## A target volume per atom among crystals of space group P4mm that contain oxygen

The question is which of 13 crystals of space group P4mm that contain oxygen has a volume per atom of 13.83 Å³, within 0.20 Å³. The volume per atom is calculated with PBE+D3(BJ) in VASP, one candidate at a time.

The table below gives the known mean atomic mass of every candidate.

| candidate | mean atomic mass (u) |
|---|---|
| CuSnO2 | 54 |
| ZnCdSnO3 | 57 |
| CdCuSnO3 | 57 |
| LuScBr2O2 | 69 |
| Cd3Cu2Sn3O8 | 59 |
| LuScCl2O2 | 54 |
| As2IBrO2 | 65 |
| LuScI2O2 | 84 |
| CdSn5O6 | 67 |
| Sn3PbO4 | 78 |
| GaAuO2 | 75 |
| MgSnO3 | 38 |
| ZnSn3O4 | 61 |

Among crystals of space group P4mm that contain oxygen, a higher mean atomic mass usually goes with a larger volume per atom. The search uses this to pick the next candidate.

Candidate one is LuScBr2O2. Its calculated volume per atom is 18.56 Å³. The last result is too high. A lower mean atomic mass should help, so LuScCl2O2 (54 u) is calculated. It gives 15.99 Å³. The linear estimate for the mean atomic mass is about 41 u. Of the remaining crystals, MgSnO3 is closest, at 38 u. The value is 13.90 Å³. This matches the target of 13.83 Å³ within the tolerance. The search ends with this crystal.